The goal is a mean nearest-neighbour distance of 2.4464 Å for Al4Sb2AsP (Pmm2), give or take 0.0040 Å. The question is what pressure gets there. We use LDA calculations in GPAW to find out. Runs were possible at a fixed set of settings only. These were 0, 2, 4 and 8 GPa.

The first run is at 0 GPa. It gives 2.4680 Å. It is known that pressure usually brings the atoms closer together. With the value too high, the search turns to 4 GPa. The result there is 2.4248 Å.

A straight line through the last two runs hits the target at about 2.0 GPa. The nearest available setting is 2 GPa. It gives 2.4451 Å. That meets the target of 2.4464 Å, so the search is over.